PBEsol calculations in SIESTA 5.4.2 are used to find the share of N replaced by C at which the electron affinity of BN (sheet) equals 1.483 eV to within 0.200 eV. Before these calculations, all structures were relaxed with a different method, PBE. Runs are available at 0, 6.25, 11.11 and 25 % and at no other settings.

A first calculation at 11.11 % returns 5.134 eV. The result is higher than wanted. Which way to move is not yet known from one run, so the next calculation is at 6.25 %. It gives 5.108 eV. Since the last step helped but did not go far enough, we move on in the same direction to 0 %. The result is 1.464 eV. With this result inside the tolerance, we stop after three runs.